## Determination of the pressure at which GeSb2Te2Se2 (Imm2) attains a specified density

The pressure at which the density of GeSb2Te2Se2 (Imm2) reaches 6.341 g/cm³, within 0.010 g/cm³, is sought. It is determined by calculations with PBEsol in VASP 6.6.1. The available settings are restricted to 0, 0.5, 1 and 2 GPa.

At 0 GPa, a value of 6.062 g/cm³ is obtained. So far the value is too low. It is known that pressure raises the density, and the search is therefore moved to 0.5 GPa, where 6.138 g/cm³ results.

From a straight line through the two latest points, the target is expected at about 1.84 GPa. A run at 2 GPa, the nearest possible setting, gives 6.340 g/cm³. The tolerance is met, and no further runs are needed. In all, three runs were made.

All runs are summarised in the following table, in chronological order.

```json
[
  {"pressure (GPa)": 0, "density (g/cm³)": 6.062},
  {"pressure (GPa)": 0.5, "density (g/cm³)": 6.138},
  {"pressure (GPa)": 2, "density (g/cm³)": 6.340}
]
```